**Target maximum zone-centre phonon frequency without LO shift: a search across crystals that contain zirconium**

I looked for a crystal among 14 crystals that contain zirconium with a maximum zone-centre phonon frequency without LO shift of 639.4 cm⁻¹, within 20.0 cm⁻¹, calculating the maximum zone-centre phonon frequency without LO shift for one candidate at a time with PET-OMAD-S in UPET 0.3.1.

Each candidate's mean nearest-neighbour distance was already available from earlier calculations. I list them here.

| candidate | structure | mean nearest-neighbour distance (Å) |
|---|---|---|
| BaZrAl2O6 | R32 | 1.9931 |
| ZrTiH2 | Pmmm | 1.9087 |
| ZrWSi2Ge2 | Amm2 | 2.7192 |
| Lu3ZrN4 | Pm-3m | 2.3121 |
| CaZrPd2Pb | Cmmm | 2.8057 |
| Zr5Nb2N7 | C2/m | 2.2224 |
| Zr3HfN4 | P-6m2 | 2.2591 |
| ZrO2 | Pca2_1 | 2.0647 |
| ZrTiNb4N6 | C2 | 2.1435 |
| ZrSiC2 | Pm | 1.9709 |
| ZrSi5Ge5C | Cm | 2.2439 |
| ZrHf2C3 | P-3m1 | 2.3101 |
| Sr2ZrHfN4 | C2/m | 2.3356 |
| ZrHf2TaSi4 | Pmmm | 2.6555 |

Among crystals that contain zirconium, a larger mean nearest-neighbour distance has mostly gone with a lower maximum zone-centre phonon frequency without LO shift in earlier results, and I chose candidates accordingly.

The maximum zone-centre phonon frequency without LO shift of ZrTiH2, the first candidate, is 1362.9 cm⁻¹. To bring the result down, I turned to ZrHf2TaSi4, which has a larger mean nearest-neighbour distance of 2.6555 Å. Its result is 367.1 cm⁻¹. The value is below the target. Moving to a smaller mean nearest-neighbour distance, I calculated Sr2ZrHfN4, whose mean nearest-neighbour distance is 2.3356 Å, and found 597.1 cm⁻¹. A linear estimate from the last two points gives a mean nearest-neighbour distance of about 2.2768 Å, so I chose Zr3HfN4, whose mean nearest-neighbour distance of 2.2591 Å is the nearest among the remaining candidates. This gives 633.2 cm⁻¹. With this result, the crystal meets the target value 639.4 cm⁻¹, and no further candidates were needed.